Biaxial strain in the (001) plane required for a specified density in NiMo (P4/mmm)

At which biaxial strain in the (001) plane does the density of NiMo (P4/mmm) come to 9.864 g/cm³, within 0.009 g/cm³? Calculations with r2SCAN in VASP answer this. Runs are available only at the following settings: -0.8, 0, +0.8 and +1.6 %.

The search starts at +1.6 %, which gives 9.788 g/cm³. The current value is too low. Since stretching a crystal usually lowers its density, the next run uses 0 %. It gives 9.929 g/cm³. The last two runs, joined by a straight line, give an estimate of about +0.74 %. The next run is at +0.8 %, the nearest setting available, and gives 9.863 g/cm³. This meets the target. Final setting: +0.8 %. Final value: 9.863 g/cm³. Runs used: three runs.

The following table records each run described above, in the order performed.

```
strain (%)  density (g/cm³)
1.6                   9.788
0                     9.929
0.8                   9.863
```